This memo describes a search among 12 crystals of space group Amm2 for a crystal whose band gap is 0.54 eV, within 0.10 eV. Each candidate is calculated in turn with HSE06 in VASP 6.6.1. The structures used here come from an earlier relaxation with r2SCAN. Below is a table of the candidates and their known mean atomic mass.

\begin{tabular}{lr}
\hline
candidate & mean atomic mass (u) \\
\hline
In4Sb3As & 112.44 \\
MgZnCd2O4 & 47.31 \\
Ca8Bi3AsO2 & 75.32 \\
Al2In4B2Sb3As5 & 79.67 \\
Ba3HfTi2O9 & 55.35 \\
Al2In2As3P & 67.42 \\
TiSnO3 & 42.91 \\
Al2B2AsP3 & 30.43 \\
AlIn3SbAs3 & 89.75 \\
Zr2TiTaN2 & 73.21 \\
PbZrO3 & 69.28 \\
Cu4Hg2GeSnSe8 & 92.40 \\
\hline
\end{tabular}

The selection is guided by a trend seen in earlier results for crystals of space group Amm2: a higher mean atomic mass mostly comes with a smaller band gap.

1. The first candidate is MgZnCd2O4, and its band gap comes out at 1.91 eV.
2. The result is above the target. We therefore move to a crystal with a higher mean atomic mass, namely PbZrO3 (69.28 u), which gives 3.69 eV.
3. The result for PbZrO3 moved away from the target, against the rule of thumb, so the mean atomic mass does not settle the matter on its own. The search continues. Since the value is too high, the next choice is In4Sb3As, with a higher mean atomic mass of 112.44 u. The result is 0.00 eV.
4. The result is below the target. We therefore move to a crystal with a lower mean atomic mass, namely AlIn3SbAs3 (89.75 u), which gives 0.61 eV.

With this result, the search for a crystal near 0.54 eV is complete.